We set out to find which biaxial strain in the (001) plane gives AlInAsP (Pmm2) a mean nearest-neighbour distance of 2.4387 Å, within 0.0006 Å, by calculating with PET-OMAD-S in UPET 0.3.1. Only certain settings are open to the calculations here, namely -1.5, -1, -0.5 and 0 %.

The first run, at -1 %, gives 2.4426 Å.

At this point the value is too high. It is well established that stretching a crystal usually moves its atoms apart, so -1.5 % is the sensible next step. It gives 2.4387 Å.

This falls within the tolerance of the target, and the search ends after two runs.